The task is to find, among 13 crystals that contain tin, a crystal with a maximum zone-centre phonon frequency without LO shift of 214.13 cm⁻¹, within 30.00 cm⁻¹. Candidates are calculated one after another with WC in SIESTA.

Earlier calculations give the mean nearest-neighbour distance for each candidate, as shown below.

| candidate | structure | mean nearest-neighbour distance (Å) |
|---|---|---|
| Sn3Te2Se | I4/mmm | 3.058 |
| CoCuSn2 | Pnnm | 2.550 |
| ZrTiSn2O6 | P4/mmm | 2.133 |
| AlSn | NiAs type | 2.844 |
| SnPb3 | C2/m | 3.391 |
| Al3Sn | C2/m | 2.867 |
| SnPbO3 | P4mm | 2.149 |
| GaSn | NiAs type | 2.911 |
| Ba3SnO | Pm-3m | 2.929 |
| BaTi2SnO6 | Amm2 | 2.015 |
| CuSn4 | Ccce | 2.778 |
| Ca2ZrSnO6 | P4/mmm | 2.193 |
| Ni2AgSn | F-43m | 2.659 |

The choice is guided by earlier results for crystals that contain tin, which show that those with a larger mean nearest-neighbour distance mostly have a lower maximum zone-centre phonon frequency without LO shift. The calculation for Sn3Te2Se, the first candidate, yields 105.95 cm⁻¹. The value is below the target, which points to a smaller mean nearest-neighbour distance. Accordingly, GaSn (mean nearest-neighbour distance 2.911 Å) is calculated and gives 149.00 cm⁻¹. From the last two results, a linear estimate places the target near a mean nearest-neighbour distance of 2.689 Å. Ni2AgSn, with 2.659 Å, is the nearest candidate left and gives 204.21 cm⁻¹. With this value the target of 214.13 cm⁻¹ is met within the tolerance, and this crystal is taken as the one sought.